### Dependence of the band gap of ZrO2 (P2_1/c) on biaxial strain in the (010) plane

For ZrO2 (P2_1/c), the aim is a band gap of 3.68 eV within 0.01 eV, reached by varying the biaxial strain in the (010) plane. The runs use WC in SIESTA. The crystal structures were relaxed beforehand with LDA. Calculations are available only at the settings -2.25, -1.5, -0.75 and 0 %.

The first run, at 0 %, gives 3.61 eV. The value from the first run, made at the end of the available range, is too low. The search accordingly moves to the settings that remain on one side, beginning with -0.75 %, which gives 3.65 eV. By a linear estimate through the last two points, the target lies at about -1.31 %. The next run therefore uses -1.5 % and gives 3.68 eV. With the result inside the tolerance, the search is complete after three runs.